The strain along [001] under uniaxial stress required for the uniaxial stress of Mg2SeS (P-4m2) to reach 0.41 GPa, within a tolerance of 0.04 GPa, is located by a series of LDA runs in SIESTA 5.4.2. Calculations were restricted to -1.6, -0.8, +0.8 and +1.6 %.

The search is started at -1.6 %, where -0.37 GPa is obtained.

The value obtained so far was too low. Since more stretching needs more tensile stress, the search was moved to -0.8 %, where -0.20 GPa was obtained.

Linear estimation based on the last two runs gives a setting of about +2.07 %. The run at +1.6 %, the closest available, results in 0.43 GPa.

The result falls within the tolerance, and the search was terminated at this point.